Which of 10 crystals that contain oxygen has a band gap of 2.318 eV, within 0.100 eV? Candidates are calculated one by one with AK13 in VASP. Geometry came from a prior PBEsol relaxation. Known mean atomic mass for each candidate:

\begin{tabular}{lrr}
\hline
candidate & structure & mean atomic mass (u) \\
\hline
LiGaO2 & R-3m & 27.2 \\
Li3Al2GaO6 & C2/m & 20.0 \\
Ba2TiPbO6 & Fm-3m & 62.6 \\
Ba2HfTiO6 & Fm-3m & 59.7 \\
Li3AlGa2O6 & C2/m & 23.6 \\
Nb2O5 & C2/m & 38.0 \\
Ba2ZrTiO6 & Fm-3m & 51.0 \\
CrSbO3 & R3c & 44.4 \\
CrBiO3 & R3c & 61.8 \\
Ba2TiSnO6 & Fm-3m & 53.7 \\
\hline
\end{tabular}

Guide for the selection: in earlier results for crystals that contain oxygen, mean atomic masses and band gaps mostly move in opposite directions.

First candidate: Ba2TiPbO6. Band gap: 1.844 eV. Result too low. Next candidate CrBiO3, mean atomic mass 61.8 u, lower than before. Result 2.352 eV. The result is close enough to 2.318 eV, so this crystal is the one. Search finished.